Biaxial strain in the (001) plane as a control of the minimum direct gap in Na6ICl5 (Cmmm)

Using HSE06@PBE in GPAW 26.7.0, we search for the biaxial strain in the (001) plane at which Na6ICl5 (Cmmm) has a minimum direct gap of 5.616 eV, to within 0.004 eV. The crystal structures had been relaxed with PBEsol before these calculations. Calculations are available only at 0, +0.5, +1 and +1.5 %.

The calculation at 0 %, the starting point, gives 5.698 eV. The first run sat at the edge of the available settings and exceeded the target. The search therefore moved inward to +0.5 %, where the result was 5.671 eV. A straight line through the last two runs reaches the target at about +1.52 %. The nearest available setting, +1.5 %, gives 5.615 eV. The result meets the target of 5.616 eV within the tolerance, ending the search after three runs.